Among 14 crystals that contain chlorine, I searched for one with a band gap of 2.550 eV, within 0.200 eV. The calculations used PBE in FLEUR, one candidate per run. The geometries come from an earlier relaxation with r2SCAN. That is not the method behind the values here.

Each candidate's mean atomic mass is already available. I list them below.

```
candidate	structure	mean atomic mass (u)
RbKSr2Cl6	Cmmm	51
Rb2SnCl6	Fm-3m	56
K2SnCl6	P2_1/c	46
RbSrCl3	P4/mbm	56
CsSnI2Cl	P4/mmm	108
Cd2AsCl	P-6m2	84
CaCl2	Pnnm	37
CsMgCl3	R-3m	53
K2PtCl6	Fm-3m	54
PbClF	P4/nmm	87
NaAuCl2	P4/mmm	73
NaCl	rock salt	29
CsCl	rock salt	84
ScCl3	ReO3 type	38
```

For crystals that contain chlorine, earlier results link the two properties in opposite directions. Those with a higher mean atomic mass mostly have a smaller band gap. I picked candidates on that basis.

The first candidate is CsSnI2Cl. Its band gap comes out as 0.352 eV. This falls short. Cd2AsCl has a lower mean atomic mass, 84 u, so I tried it next. It gives 0.000 eV. The rule of thumb doesn't hold for Cd2AsCl. Its result moved away from the target, so mean atomic mass is not the whole story. To bring the value up, we move to Rb2SnCl6, which has a lower mean atomic mass (56 u). Its result is 2.562 eV. This is the one. The search among the crystals stops here.